Calculations with PET-OMat-S+D3(BJ) in UPET 0.3.1 are carried out on 11 crystals that contain bismuth, one at a time, to find one with a volume per atom of 20.959 Å³, within 0.500 Å³.

For all candidates, the mean atomic mass is available in advance. The values are as follows.

```
candidate	mean atomic mass (u)
Ga5InBi3As3 (P3m1)	109.60
AlGaBi2 (P-4m2)	128.67
BiSbSe3 (R3m)	113.53
NaLi5Bi2 (P3m1)	59.46
Ba4Zn2Bi2AsP (Cm)	120.39
Bi3SbTe3Se3 (R3m)	136.84
Bi4SeS3Cl4 (Pm)	96.07
Ag2BiSbS4 (C2/m)	84.34
InBiTe3 (R3m)	141.32
PbBi6Te10 (R-3m)	161.00
AlInBiAs (R3m)	106.43
```

Among crystals that contain bismuth, a higher mean atomic mass has mostly been found together with a larger volume per atom in earlier results, and the search is directed accordingly. For Ba4Zn2Bi2AsP, the first crystal considered, the calculation gives 33.115 Å³. Being above the target, this result points to a crystal with a lower mean atomic mass. NaLi5Bi2, whose mean atomic mass is 59.46 u, gives 21.144 Å³. This is the crystal that was sought, and the search concludes here.